A target density for AuCl3 (P2_1/c): search over the pressure

For AuCl3 (P2_1/c), a density of 5.43 g/cm³ is wanted, within 0.03 g/cm³. The pressure that gives it is found from r2SCAN+D3(BJ) calculations in VASP 6.6.1. Only the settings 0, 0.5, 1, 1.5 and 2 GPa are available for runs.

First, 0 GPa is tried. It gives 4.86 g/cm³. 1 GPa is chosen next. The reason is that the current value is too low and pressure raises the density. The run at 1 GPa gives 5.17 g/cm³.

The last two runs are joined by a straight line. It meets the target at about 1.84 GPa. At 2 GPa, the nearest setting, 5.41 g/cm³ is found. The target of 5.43 g/cm³ is therefore reached within the tolerance. The search stops here.